The thickness of a film with (10-10) faces at which CoRh (R-3m) reaches the net spin moment per atom I was after

At which thickness of a film with (10-10) faces does the net spin moment per atom of CoRh (R-3m) come to 1.37 μB, within 0.01 μB? I tried to answer this with PBE calculations in SIESTA. Only the following settings could be computed: 3.8, 4.6, 5.3 and 6.1 Å.

My first run, at 4.6 Å, gives 1.41 μB.

Since the value is too high and one run cannot show the direction, I added a run at 6.1 Å. It gives 1.32 μB.

The target lies between the results at 4.6 Å and 6.1 Å, so I tried 5.3 Å, which lies between them. It gives 1.37 μB.

This is within the tolerance, so the search is over.

For completeness, here are all the runs described above, in the order I made them.

| thickness (Å) | net moment per atom (μB) |
|---|---|
| 4.6 | 1.41 |
| 6.1 | 1.32 |
| 5.3 | 1.37 |